The target is a lattice parameter c of 10.3021 Å for Ga7Sb3As4 (R3), with a tolerance of 0.0100 Å. We vary the share of As replaced by P and compute each setting with PBE in the unnamed plane-wave code. We restrict the calculations to the settings 0, 25, 50, 75 and 100 %, since the setup admits no others.

We start at 100 % and obtain 10.0390 Å. With the first setting at the edge of the range and its value too low, the search has only one direction to go. It proceeds to 50 %, which gives 10.1639 Å. The value moves toward the target but falls short, so we go further, to 25 %, and obtain 10.2271 Å. Not far enough yet. The next run goes on to 0 % and returns 10.3058 Å. That meets the tolerance, so no further run is needed.